### Which of the crystals that contain titanium has the wanted formation energy

Task: pick out, from 13 crystals that contain titanium, one with a formation energy of -0.8849 eV/atom (within 0.0700 eV/atom). The formation energy comes from rev-vdW-DF2 runs in VASP, one crystal per run.

Below is the mean nearest-neighbour distance for each candidate. These values come from earlier calculations.

\begin{tabular}{lrr}
\hline
candidate & structure & mean nearest-neighbour distance (Å) \\
\hline
TiCl3 & R-3 & 2.4126 \\
TiSiSnC & Pmm2 & 2.1447 \\
Ti2AlFeO6 & Pmm2 & 1.8501 \\
Ti2Te3Se3 & Pm & 2.6469 \\
TiPtSe2S2 & P-3m1 & 2.4859 \\
TiPtMo2Te8 & Pmm2 & 2.7358 \\
TiZn2GeO6 & R3 & 1.9115 \\
TiMoTe2Se2 & P3m1 & 2.6221 \\
TiWTe3S & P-3m1 & 2.6430 \\
Hf2TiSe4S2 & P-3m1 & 2.5949 \\
TiSn2Se2S4 & P3m1 & 2.5708 \\
TiPbSeO2 & Pmm2 & 2.1619 \\
TiMoTe4 & C2/m & 2.7445 \\
\hline
\end{tabular}

Earlier results for crystals that contain titanium show a pattern. Those with a larger mean nearest-neighbour distance mostly have a higher formation energy. This guides our choice. TiZn2GeO6 comes first. Its formation energy is -2.1283 eV/atom. This is below the target. Next comes TiCl3, whose mean nearest-neighbour distance is larger: 2.4126 Å. It gives -1.7894 eV/atom. The value falls short. We choose TiMoTe4 next, since its mean nearest-neighbour distance, 2.7445 Å, is larger. It gives -0.3842 eV/atom. The last two results, joined by a straight line, point to a mean nearest-neighbour distance of roughly 2.6262 Å. Next: TiMoTe2Se2 (2.6221 Å), result -0.6244 eV/atom. A straight line through the last two results puts the target at a mean nearest-neighbour distance of about 2.4894 Å. Of the candidates left, TiPtSe2S2 comes nearest, at 2.4859 Å, and it gave -0.8760 eV/atom. That is the crystal we wanted. It took five runs.